# Tuning the basal-plane phonon-limited resistivity at 300 K of Hf (hcp) by pressure

Calculations with r2SCAN, done in the unnamed plane-wave code, are used to find the pressure at which the basal-plane phonon-limited resistivity at 300 K of Hf (hcp) comes to 26.7 μΩ cm, within a tolerance of 0.1 μΩ cm. For reference, the available settings are 0, 1, 2 and 4 GPa, and no others.

We begin at 0 GPa, which gives 27.8 μΩ cm.
A value above the target at the outermost setting leaves settings on one side only. The next, 1 GPa, yields 27.5 μΩ cm.
From the last two runs, a linear estimate gives roughly 3.7 GPa. The next run is at 4 GPa, the nearest available setting, with a result of 26.6 μΩ cm.
The value is now close enough to 26.7 μΩ cm, and the search ends after three runs.

Each run mentioned above is listed here, from first to last.

| pressure (GPa) | basal-plane phonon-limited resistivity at 300 K (μΩ cm) |
|---|---|
| 0 | 27.8 |
| 1 | 27.5 |
| 4 | 26.6 |